The question is which of 10 crystals with the cubic Laves structure has a maximum zone-centre phonon frequency without LO shift of 187.5 cm⁻¹, to within 6.0 cm⁻¹. To answer it, we calculate the maximum zone-centre phonon frequency without LO shift candidate by candidate, using MACE-MPA-0 in MACE 0.3.16. The table below lists the mean atomic mass of each candidate, which we already know.

| candidate | mean atomic mass (u) |
|---|---|
| CaIr2 | 141.5 |
| NaAu2 | 139.0 |
| TiMo2 | 79.9 |
| Au2Bi | 201.0 |
| ZrMo2 | 94.4 |
| V2Mo | 65.9 |
| MgRu2 | 75.5 |
| HfMo2 | 123.5 |
| TiNi2 | 55.1 |
| ZrCr2 | 65.1 |

Earlier results tell us something useful about crystals with the cubic Laves structure: when the mean atomic mass is higher, the maximum zone-centre phonon frequency without LO shift is mostly lower. This guides which candidate we pick.

1. We begin with TiNi2, and the result is 387.5 cm⁻¹.
2. That is too high, so next we try a crystal with a higher mean atomic mass: Au2Bi, whose mean atomic mass is 201.0 u. It gives 155.7 cm⁻¹.
3. To bring the value up, we go to a crystal with a lower mean atomic mass: CaIr2, at 141.5 u. This gives 206.1 cm⁻¹.

This search ends without finding the crystal we wanted. According to the results so far and the rule we used to choose candidates, its mean atomic mass should lie between 141.5 u and 201.0 u. None of the untried candidates has a mean atomic mass in that range. Over all three runs, the closest result was the one for CaIr2, at 206.1 cm⁻¹.